The question here is which isotropic strain brings the width of the top valence band of CdS (zinc blende) to 2.40 eV within 0.02 eV. It is answered with PBEsol calculations in the unnamed plane-wave code. At settings other than -3, -2.5, -2, -1.5, -0.5, 0, +0.5, +1, +1.5, +2, +2.5 and +3 %, no runs could be done.

We start at +1.5 %, which gives 2.09 eV.
The value is too low. Since a single run does not show the direction, a second run follows at -2 %, giving 2.47 eV.
A straight line through the last two runs reaches the target at about -1.36 %. The nearest available setting is -1.5 %, which gives 2.41 eV.
This meets the target within the tolerance, which ended the search.